# A search among crystals of space group P6/mmm that contain boron for a given elastic constant C11

We look among 15 crystals of space group P6/mmm that contain boron for one with an elastic constant C11 of 362.57 GPa, within 9.00 GPa. The elastic constant C11 is calculated for one candidate at a time, with PET-OMAD-S in UPET.

Known values of volume per atom from earlier calculations:

| candidate | volume per atom (Å³) |
|---|---|
| LaRu3B2 | 13.345 |
| MgSc3B8 | 9.726 |
| HfB2 | 9.757 |
| Hf3AlB8 | 9.463 |
| ScB2 | 9.828 |
| WB2 | 8.696 |
| TaB2 | 9.035 |
| NbB2 | 9.111 |
| LuYCo6B4 | 10.376 |
| TaMo2B6 | 8.751 |
| HfAl3B8 | 8.838 |
| YRu3B2 | 12.835 |
| ZrB2 | 10.077 |
| Hf3NbB8 | 9.553 |
| YB2 | 11.829 |

Earlier results for crystals of space group P6/mmm that contain boron show that a larger volume per atom mostly goes with a lower elastic constant C11. This guides the choice.

The first candidate is Hf3NbB8. Its elastic constant C11 comes out at 537.97 GPa. Too high, so a crystal with a larger volume per atom is tried: YRu3B2, at 12.835 Å³, which gives 345.48 GPa. Since this is too low, a crystal with a smaller volume per atom is taken next: YB2, with a volume per atom of 11.829 Å³, which gives 329.14 GPa. The value for YB2 moved away from the target. Thus volume per atom is not the only factor. We go on. Since the value is too low, we try LuYCo6B4. Its volume per atom of 10.376 Å³ is smaller. The result is 366.22 GPa. This crystal matches the target of 362.57 GPa. No further candidates are needed.